We search for the strain along [1-100] under uniaxial stress that brings the Fermi velocity of SiTe2 (CdI2 type) to 5.684 ×10⁵ m/s within 0.020 ×10⁵ m/s, using LDA in CP2K. The setup permits calculations at -2.4, -1.2, 0, +1.2 and +2.4 % and at no other settings.

A first calculation at −1.2 % returns 5.569 ×10⁵ m/s. The value falls short of the target. A single run gives no direction, so we try −2.4 % next and get 5.681 ×10⁵ m/s. That result meets the tolerance, and the search ends after two runs.